Using PBE+D3(BJ) in VASP, we search for the biaxial strain in the (0001) plane that gives HfS2 (CdI2 type) an in-plane stress of 3.0 GPa, within 0.3 GPa. At settings other than -2, -1, +1 and +2 %, no runs could be done.

A first run at −2 % results in −3.7 GPa. Up to this point the value was too low. It is known that more stretching needs more tensile stress, so the search moved to +1 % and obtained 1.6 GPa.

From a straight line through the last two runs, the target should be reached near +1.8 %. The run at +2 %, the nearest available setting, gives 3.2 GPa. The result lies close enough to 3.0 GPa to count as a match, and the search stopped here.